The runs below seek the thickness of a film with (11-20) faces at which ZrSiC2 (R3m) has a band gap of 0.75 eV, within 0.01 eV. All of them were carried out with LDA in VASP. The geometries come from an earlier relaxation with PBEsol and were kept as they were for the present calculations. Because runs are possible only at 4.9, 6.6, 8.2 and 9.9 Å, any setting outside this list lies beyond what the data set can address.

At 4.9 Å, the starting point, the calculation yields 0.00 eV. The search began at one end of the settings, where the result turned out too low. Only one direction was left open after that, and the following run, at 8.2 Å, gave 0.73 eV. That step moved toward the target without reaching it. Going further in the same direction, the run at 9.9 Å gives 0.75 eV. As this lies within the tolerance of the target, the search ended at this point.